Among 16 crystals that contain indium, we look for one whose elastic constant C44 is 36 GPa, to within 3 GPa. Each candidate is calculated in turn with PET-OMAD-S, using UPET.

The table below lists the formation energy of each candidate, as known from earlier calculations.

| candidate | structure | formation energy (eV/atom) |
|---|---|---|
| LiIn2Ru | Heusler | −0.1687 |
| ScGa3In2N6 | P3m1 | −0.5354 |
| Y6AlInN8 | P-42m | −1.2894 |
| In2CS | P3m1 | 0.2625 |
| In4SbP3 | P-43m | −0.1348 |
| Ga2In5SbAs6 | R3m | −0.1741 |
| ScAlInN3 | P3m1 | −1.0072 |
| Ga3In5N8 | P-4 | −0.2085 |
| InAg4Au2Sn | P3m1 | 0.0399 |
| InCuAu2Sn | P3m1 | −0.0974 |
| YSc3In3N7 | R3m | −1.0692 |
| InBP2 | R3m | 0.1250 |
| InCu2Au | P-3m1 | 0.1154 |
| Al3GaIn4N8 | P3m1 | −0.5433 |
| In3SbAs2 | I-4m2 | −0.1427 |
| In2Se3 | R-3c | −0.4610 |

Among crystals that contain indium, a higher formation energy has mostly gone together with a lower elastic constant C44 in earlier results, and the search makes use of this.

The search starts with InCuAu2Sn. Its elastic constant C44 is 21 GPa. To bring the value up, we move to a lower formation energy and take Ga3In5N8, at −0.2085 eV/atom. The calculation gives 91 GPa. A straight line through the last two points meets the target at a formation energy of about −0.1212 eV/atom. The nearest candidate left, In4SbP3 with −0.1348 eV/atom, gives 36 GPa. Since the result is within the tolerance, the search has found its crystal.